This page follows a search among 9 crystals that contain germanium for a bulk modulus of 119.2 GPa, within 5.0 GPa. Each candidate gets its own PET-OMat-S+D3(BJ) calculation in UPET. For each candidate, we already know the volume per atom from previous calculations. The table collects these values.

```
candidate              volume per atom (Å³)
SrGaGeH (P3m1)                        18.70
Cs3LiGe4 (Pnma)                       34.35
Ge3Sn3N8 (R3)                         13.24
SiGeP2 (Cm)                           19.52
TiPtGe (half-Heusler)                 17.35
TiPdGe (half-Heusler)                 17.04
Ge3Sn3N8 (Imm2)                       11.71
Mg4SiGeSn2N8 (P1)                     12.55
GeSn3Se6S2 (P-3m1)                    23.98
```

We choose candidates using a trend from earlier results for crystals that contain germanium: where the volume per atom is larger, the bulk modulus is mostly lower. Our first calculation, for Mg4SiGeSn2N8, yields 139.9 GPa. The result is too high. Next comes Ge3Sn3N8 (R3), whose volume per atom is larger at 13.24 Å³, and it yields 120.2 GPa. This crystal meets the target of 119.2 GPa, so the search ends after two runs.